Search over pressure for a target volume per atom in YCd4SbO4 (P4/mmm)

This entry records the search for the pressure at which the volume per atom of YCd4SbO4 (P4/mmm) reaches 17.055 Å³, within 0.060 Å³. Each run is a PET-OMAD-S calculation performed in UPET. Calculations are available only at the following settings: 0, 2.5, 5 and 7.5 GPa.

The initial setting is 7.5 GPa, and the corresponding result is 16.312 Å³.

So far the result is too low. It is known that pressure lowers the volume per atom. The search therefore moves to 2.5 GPa, which yields 17.077 Å³.

The deviation from the target is within the tolerance, and the search stops here.

If the runs are interpolated, a value of precisely 17.055 Å³ corresponds to a setting of approximately 2.64 GPa.